The question here is at which biaxial strain in the (0001) plane the volume per atom of Ge2Sb2Te5 (P-3m1) comes within 0.050 Å³ of 32.404 Å³. I answered it with rVV10 calculations in VASP. Only the settings 0, +1, +2 and +3 % are open to calculation here.

The first run, at 0 %, gives 31.785 Å³. The current value is too low. From physics, stretching a crystal usually gives it more volume. The next setting is therefore +2 %, and there the value is 32.427 Å³. That result lies close enough to the target of 32.404 Å³, and the search stops after two runs. Interpolated between the runs, the value of exactly 32.404 Å³ lies at about +1.93 %.